# Selection of crystals that contain silicon by minimum direct gap

The question addressed here is which of 10 crystals that contain silicon has a minimum direct gap of 1.334 eV, within 0.200 eV. The minimum direct gap is calculated for one candidate at a time with r2SCAN in GPAW. Structural relaxation preceded these calculations and was performed with PBEsol.

The mean atomic mass of each candidate is already known and is listed in the following table.

```
candidate	structure	mean atomic mass (u)
VCoSi	half-Heusler	45.99
Si3N4	P6_3/m	20.04
SiGeO4	I4_1md	27.45
TiSiC2	R3m	24.99
SiO2	P3_121	20.03
SiGe5	I-4m2	65.21
Si3GeO8	R3m	23.74
Si7PbC8	P3m1	31.24
SiC	Pnnm	20.05
SiO2	C222_1	20.03
```

In crystals that contain silicon, a higher mean atomic mass has usually been associated with a smaller minimum direct gap. This observation, limited to crystals that contain silicon, guides the order in which candidates are examined.

Starting with SiC, the calculated minimum direct gap amounts to 2.192 eV. Because this value is above the target, the next calculation concerns TiSiC2, whose mean atomic mass is higher, at 24.99 u. It returns 1.663 eV. A linear estimate based on the last two calculations gives a mean atomic mass of approximately 28.06 u. The search continues with SiGeO4, whose mean atomic mass of 27.45 u is the nearest available, and obtains 3.774 eV. The calculation for SiGeO4 departs from the target rather than approaching it. This indicates that other factors besides the mean atomic mass play a part. The search goes on. As the result is too high, VCoSi is chosen next, its mean atomic mass of 45.99 u being higher. It produces 1.401 eV. The value lies within the tolerance of the target, and the crystal sought has been identified after four runs.